The aim is to find the thickness of a film with (11-20) faces at which the ionisation energy of GaAs (wurtzite) reaches 5.156 eV, within 0.020 eV, using PW91 calculations in GPAW. At present, the calculations can be carried out at 4, 6, 8 and 10 Å only.

The first run, at 8 Å, gives 5.243 eV. That is too high, and one run does not show which way to go, so a second run follows at 4 Å. It gives 5.546 eV. That step went the wrong way, so the next run is at 10 Å, on the other side. It gives 5.152 eV. With this result inside the tolerance, no further runs are needed.